Dependence of the mean nearest-neighbour distance of AlRu (CsCl type) on shear strain between [001] and [110]

For AlRu (CsCl type), the shear strain between [001] and [110] is varied until the mean nearest-neighbour distance is within 0.003 Å of 2.548 Å. All runs use r2SCAN in VASP 6.6.1. Runs exist for 0, +1.5, +3 and +4.5 % only. Other settings are not covered.

Run 1: 0 %, result 2.583 Å.

Result of the first run, at an extreme setting: too high. Settings on one side are therefore excluded, and +1.5 % is run next. It gives 2.564 Å.

A linear estimate based on the last two runs gives +2.8 %. The closest available setting is +3 %. It yields 2.546 Å.

That lies within the tolerance, so no further runs are made.